Target: an electron affinity of 4.30 eV within 0.03 eV, among 12 films with (11-20) faces. Each candidate was calculated individually with PBEsol using Quantum ESPRESSO.

For each candidate, the band gap is available from earlier calculations and is given in the following table.

| candidate | crystal structure | film | band gap (eV) |
|---|---|---|---|
| Al4GaSb2As3(11-20) | R3m | 8.3 Å | 0.801 |
| AlH3(11-20) | R-3c | 6.6 Å | 2.155 |
| Zn2Cd2Te3Se(11-20) | – | 9 Å, Se at the surface | 1.438 |
| MgZn3O4(11-20) | P3m1 | 6.5 Å | 1.802 |
| AlIn3N4(11-20) | P3m1 | 5.1 Å | 0.459 |
| Ge5Te2Se2S(11-20) | R3m | 8.0 Å | 0.566 |
| AgInTe2(11-20) | P3m1 | 9.1 Å | 0.883 |
| ScAlN2(11-20) | P3m1 | 6.7 Å | 2.271 |
| GaIn3P4(11-20) | R3m | 6.1 Å | 0.525 |
| Al2GaAsP2(11-20) | P3m1 | 7.8 Å | 1.139 |
| MgCd2S3(11-20) | P3m1 | 8.2 Å | 2.092 |
| Al5Sb4As(11-20) | R3m | 8.6 Å | 0.703 |

Earlier results for films with (11-20) faces show that those with a larger band gap mostly have a smaller electron affinity. This trend guided the choice of candidates.

1. The first candidate is AlIn3N4(11-20), with an electron affinity of 4.72 eV.
2. This is above the target, so a crystal with a larger band gap was chosen next: AgInTe2(11-20), whose band gap is 0.883 eV. It gives 4.29 eV.

With this result within the tolerance, the search is complete. It required two runs.